### Matching a wanted effective electron mass across crystals that contain boron

Among 16 crystals that contain boron, we look for one with an effective electron mass of 0.455 mₑ, to within 0.010 mₑ. Candidates are calculated one after another with LDA in SIESTA.

From earlier calculations, the candidates have the following minimum direct gaps:

```
candidate  structure  minimum direct gap (eV)
LiMgBO3         C2/c                     4.90
LiGeBS4          I-4                     2.66
AlBPN           P3m1                     1.46
InB2N3          Fmm2                     2.79
AlB7As8         Imm2                     0.69
Ga2BAs2P        Imm2                     0.61
B2PN           P-6m2                     0.44
GaBSbP          P3m1                     1.02
LiGeBSe4         I-4                     2.00
SrSc2B2O7        R32                     4.56
BN          wurtzite                     8.38
ScInBN3         P3m1                     1.48
KMgBO3      P6_3/mmc                     4.23
InBN2            R3m                     1.07
AlBSbP          P3m1                     1.31
BN              Fmm2                     4.35
```

For crystals that contain boron, earlier results link minimum direct gap and effective electron mass: where the minimum direct gap is larger, the effective electron mass is mostly larger. This trend guides the choice.

We start with AlB7As8 and obtain 0.210 mₑ.

This is too low, so the next candidate has a larger minimum direct gap: KMgBO3, at 4.23 eV. It gives 0.454 mₑ.

Its value matches the target of 0.455 mₑ within the tolerance, so this is the crystal we were looking for.